We ask at which share of Cl replaced by Br the band gap of AcClO (P4/nmm) reaches 3.95 eV, within 0.01 eV, and answer this with PBEsol calculations in the unnamed code. No settings other than 0, 25, 50, 75 and 100 % were considered in the runs.

A first calculation at 25 % gives a value of 4.16 eV. Being above the target, this result calls for a second run to fix the direction. At 75 %, the value is 4.03 eV.

The last step went in the right direction but not far enough, so the next run goes further, to 100 %. It gives 3.95 eV. That result is close enough to the target, so no further runs are needed. In total the search took three runs.